Finding the biaxial strain in the (10-10) plane that gives TaNbCN (P3m1) a chosen minimum optical phonon frequency

At which biaxial strain in the (10-10) plane does the minimum optical phonon frequency of TaNbCN (P3m1) reach 106.23 cm⁻¹, within 0.90 cm⁻¹? This section answers the question with PET-MAD-S 1.6 calculations in UPET. Calculations are available at -3.6, -2.4, -1.2 and 0 % and at no other settings.

A first calculation at 0 % yields 122.08 cm⁻¹. The first run was made at an extreme setting, and the result was above the target. This leaves settings on one side only. We therefore try -1.2 % next and obtain 115.41 cm⁻¹.

From the last two runs, a linear estimate gives about -2.9 %. The run at -2.4 %, the nearest setting available, yields 108.15 cm⁻¹. Since the last step fell short of the target, we go on to -3.6 %. The result is 103.59 cm⁻¹. Here the search stops without success. The results for the neighbouring settings -3.6 % and -2.4 % fall on opposite sides of 106.23 cm⁻¹, and both miss the tolerance. The closer one is -2.4 %, at 108.15 cm⁻¹. A straight-line estimate between them gives about -2.9 %.